So here's the problem: of 10 crystals that contain indium, which one has a band gap of 1.260 eV, to within 0.090 eV? We'll compute the band gap one candidate at a time, with r2SCANh in VASP. Before these calculations, the crystal structures had already been relaxed with PBEsol. Here's the mean atomic mass of each candidate, known before we start.

| candidate | mean atomic mass (u) |
|---|---|
| Sc2Al4GaInO12 (P1) | 28.72 |
| Sc2Al2GaInN6 (Cm) | 34.37 |
| Y3Al2InN6 (P31m) | 43.30 |
| GaInP2 (P-4m2) | 61.62 |
| Sc2AlIn3N6 (P31m) | 45.45 |
| InAgS2 (I-42d) | 71.70 |
| AlInCu2Se4 (I-4) | 73.10 |
| GaInCu2O4 (P2/m) | 46.95 |
| InP (zinc blende) | 72.90 |
| InCu7O4 (C2/m) | 51.97 |

So for crystals that contain indium, the earlier results suggest a rule: when the mean atomic mass is higher, the band gap is mostly smaller. We use that to pick candidates.

So we try Sc2Al2GaInN6 first, and the band gap is 3.445 eV.

Too high. We go to a higher mean atomic mass and take InCu7O4, whose mean atomic mass is 51.97 u. That gives 1.001 eV.

Using a straight line through the two latest results, we'd want a mean atomic mass of about 50.10 u. Among those left, GaInCu2O4 is nearest at 46.95 u, and its result is 1.704 eV.

Think of it as an interval on the number line, from 46.95 u to 51.97 u. That's where the mean atomic mass ought to be, given the results and the rule behind the search. Every untried candidate lies outside it. The nearest point we actually reached is InCu7O4, at 1.001 eV, so the search ends there.